Strain normal to the plane of Na2S (antifluorite) against biaxial strain in the (001) plane, aiming for a target value

For Na2S (antifluorite), at which biaxial strain in the (001) plane does the strain normal to the plane come to -1.18 % within 0.10 %? This is settled by MACE-MPA-0+D3(BJ) calculations in MACE. Runs can only be done at -2, -1, +1 and +2 %. Nothing in between is available.

A first calculation at +1 % comes out at -0.62 %. Because a crystal that is stretched in a plane usually gets thinner across it, and the current value is too high, +2 % is the setting to try next. It gives -1.21 %. This meets the target of -1.18 % to within the tolerance, and the search ends.